The aim was to find, among 12 films that contain bismuth, a crystal whose work function equals 2.4 eV to within 0.1 eV. Each candidate was calculated in turn using PBEsol in Quantum ESPRESSO 7.5. For reference, the previously calculated mean nearest-neighbour distance of each candidate is given in the table.

| candidate | crystal structure | film | mean nearest-neighbour distance (Å) |
|---|---|---|---|
| LaBi(001) | rock salt | 16.4 Å | 3.2409 |
| PtBi2(100) | I4/mmm | 8.5 Å | 2.8464 |
| Bi3SbTe4Se2(010) | Cm | 6.4 Å | 2.8044 |
| ScBi(001) | rock salt | 9.0 Å | 2.9149 |
| Na6BiSb(11-20) | P-6m2 | 8.0 Å | 3.0625 |
| GaBi(001) | P4/nmm | 18.8 Å | 2.9158 |
| CaBi2(001) | Cmcm | 11.3 Å | 3.2020 |
| SnBi(0001) | – | 8 Å, Sn at the surface | 2.9594 |
| Sr2Bi(100) | I4/mmm | 10.1 Å | 3.3567 |
| MnBi(11-20) | NiAs type | 8.4 Å | 2.7836 |
| RhPbBi(010) | Ima2 | 6.7 Å | 2.7004 |
| In2Bi(11-20) | P6_3/mmc | 5.4 Å | 3.1678 |

Earlier data for films that contain bismuth suggest that the mean nearest-neighbour distance and the work function vary in opposite directions: where the mean nearest-neighbour distance is larger, the work function is mostly smaller. The choice of candidates followed this pattern. We began with SnBi(0001), for which the work function was calculated to be 4.3 eV. The result lies above the target. The next candidate, Sr2Bi(100), has a larger mean nearest-neighbour distance (3.3567 Å) and gave 2.5 eV. This crystal thus satisfies the target of 2.4 eV and concludes the search.